The task here is to pick out, from 13 crystals that contain mercury, one with an effective hole mass of 0.256 mₑ to within 0.020 mₑ. The effective hole mass is calculated one crystal after another, using GLLB-SC in GPAW 26.7.0. All structures come from an earlier relaxation with r2SCAN.

Earlier calculations give the minimum direct gap of every candidate, listed below.

| candidate | minimum direct gap (eV) |
|---|---|
| Ga2HgSe4 (I-4) | 1.84 |
| CaZnHgS3 (P3m1) | 1.83 |
| MgIn4HgS8 (F-43m) | 2.17 |
| MgCdHgS3 (P3m1) | 1.82 |
| Zn2BeHg3S6 (Cm) | 1.44 |
| HgTe (P3_221) | 1.34 |
| Zn5HgS6 (P3m1) | 2.03 |
| Zn2Hg2SeS3 (P3m1) | 0.95 |
| ZnHgS2 (P3m1) | 1.06 |
| Mg2Cd3Hg3Se8 (P222) | 1.24 |
| MgHgS2 (R3m) | 1.83 |
| HgPbSe2 (P3m1) | 1.18 |
| Cd3HgSe2S2 (Cm) | 1.12 |

Guide for the choice: in earlier results for crystals that contain mercury, those with a larger minimum direct gap mostly also have a larger effective hole mass.

Candidate 1 is Ga2HgSe4, with an effective hole mass of 0.301 mₑ.

That's too high, so next is a crystal with a smaller minimum direct gap: MgCdHgS3, at 1.82 eV. It gives 0.481 mₑ.

With MgCdHgS3, the result moved off target despite its minimum direct gap. The search goes on. With the result above the target, the search moved to Zn2BeHg3S6, whose minimum direct gap is smaller at 1.44 eV, and obtained 0.400 mₑ.

The result is above the target, so the next candidate should have a smaller minimum direct gap. Mg2Cd3Hg3Se8 has 1.24 eV and comes out at 0.253 mₑ.

So this crystal is the one, and no further candidates need checking.